Which of 15 crystals that contain tin has a density of 8.18 g/cm³, within 0.20 g/cm³? Calculations with SevenNet-0 in SevenNet 0.13.0, one candidate at a time, can find out. For every candidate, the mean atomic mass is known in advance, as follows.

```
candidate    structure  mean atomic mass (u)
NiAu2Sn3          R-3c                 134.8
Mg3MnNi8Sn4      Pm-3m                  67.0
LiAlSn2O6         Pmm2                  36.7
ZnAg2SnS4        I-42m                  66.0
Li2MgSnSe4          Pc                  59.1
ZrHfSn2O8         P222                  52.9
Ca3SnO           Pm-3m                  51.0
Ba4MgCdSn2        R-3m                 115.4
MgAuSn          P6_3mc                 113.3
MgSnO3            Cmcm                  38.2
Zn2SnF6          P-62m                  40.4
TaFeSn2O6       P4/mmm                  57.0
Sn4PbTe4S          R3m                 122.5
Ta2Sn2O7         Fd-3m                  64.7
BaSrHfSnO6      P4/nmm                  61.8
```

Among crystals that contain tin, a higher mean atomic mass has mostly gone together with a higher density in earlier results, and that pattern guides the search.

1. First up is LiAlSn2O6, with a result of 4.88 g/cm³.
2. Below the target, then. Next in line is MgAuSn, chosen for its higher mean atomic mass of 113.3 u, and it gives 8.23 g/cm³.

This is the crystal the search was looking for, found after two runs.